Adjusting biaxial strain in the (010) plane to reach a target mean nearest-neighbour distance for Hf5SnN6 (C2/m)

Using Quantum ESPRESSO with PBEsol, we determined which biaxial strain in the (010) plane brings the mean nearest-neighbour distance of Hf5SnN6 (C2/m) to 2.2272 Å, allowing a deviation of 0.0007 Å. Runs are available at -2.4, -1.2, 0, +1.2 and +2.4 % and at no other settings.

A calculation at 0 % gives a value of 2.2297 Å. The value obtained so far is too high. Since stretching a crystal usually moves its atoms apart, the next run was made at -2.4 %, which gives 2.2231 Å.

A straight line through the last two runs reaches the target at about -0.9 %. The nearest available setting is -1.2 %, which gives 2.2271 Å. With the target of 2.2272 Å now matched within the tolerance, the search ends after three runs.